Which of 15 crystals of space group C2/m reaches a mean nearest-neighbour distance of 2.67 Å, within 0.04 Å, is settled by calculation. With LDA in CP2K, the candidates are treated one at a time. The table below gives the mean atomic mass of each candidate, which is known beforehand.

\begin{tabular}{lr}
\hline
candidate & mean atomic mass (u) \\
\hline
Ca2Si2Te3S3 & 61.53 \\
Na3ScIn2S6 & 44.66 \\
Cd6Te3Se2S & 103.94 \\
Sc4Te3Se3 & 79.95 \\
AlGaO3 & 28.94 \\
CoGe & 65.78 \\
Sb2AsPF & 73.68 \\
Y2ScAlN4 & 38.22 \\
Sc3AlN4 & 27.23 \\
Sn6Te5Se & 119.10 \\
Sc2AlInN4 & 35.97 \\
InAs & 94.87 \\
AlGa2Cu3S6 & 45.79 \\
CrPTe3 & 93.15 \\
Al2GaCu3O6 & 34.19 \\
\hline
\end{tabular}

In earlier results for crystals of space group C2/m, the crystals whose mean atomic mass is higher mostly have a mean nearest-neighbour distance that is larger. This trend guides the choice.

1. The first candidate is InAs, whose mean nearest-neighbour distance comes out as 2.96 Å.
2. This is too high, so the next candidate should have a lower mean atomic mass: CoGe, with a mean atomic mass of 65.78 u. It gives 2.34 Å.
3. A straight line through the last two points meets the target at a mean atomic mass of about 81.26 u. The nearest candidate left, Sc4Te3Se3 with 79.95 u, gives 2.68 Å.

This crystal satisfies the search, which ends here after three runs.